# Worked exercise: searching crystals that contain germanium for a given minimum direct gap

Our target is a minimum direct gap of 3.966 eV, with a tolerance of 0.090 eV. The candidates are 8 crystals that contain germanium. We compute their minimum direct gaps one by one with TPSS in VASP. Before these calculations, all structures had been relaxed with PBEsol. For all candidates, the mean atomic mass is known in advance. The values are as follows.

```
candidate         mean atomic mass (u)
Si3GeO8 (C2)                     23.74
Mg2SiGeO6 (Cm)                   24.53
Si2GeSnO8 (Pm)                   31.29
GeTeO4 (Cmmm)                    44.04
Si2GeN4 (P2_1/m)                 26.40
Si2Ge3SnN8 (Pm)                  36.06
Si5Ge3 (P3m1)                    44.79
GeO2 (P3_121)                    34.88
```

For crystals that contain germanium, earlier results link the mean atomic mass to the minimum direct gap. A higher mean atomic mass mostly comes with a smaller minimum direct gap. The search follows this trend.

The first candidate is GeTeO4. Its minimum direct gap comes out as 1.701 eV.

That value is too low. A lower mean atomic mass should help, so we try Si2GeSnO8 (31.29 u). The result is 2.505 eV.

This is too low. So we choose a crystal with a lower mean atomic mass: Si3GeO8, with 23.74 u. It gives 5.093 eV.

The linear estimate gives a mean atomic mass of 27.03 u. The best match left is Si2GeN4, at 26.40 u. The calculation gives 3.958 eV.

The result agrees with the target 3.966 eV within the tolerance. The search ends with this crystal after four runs.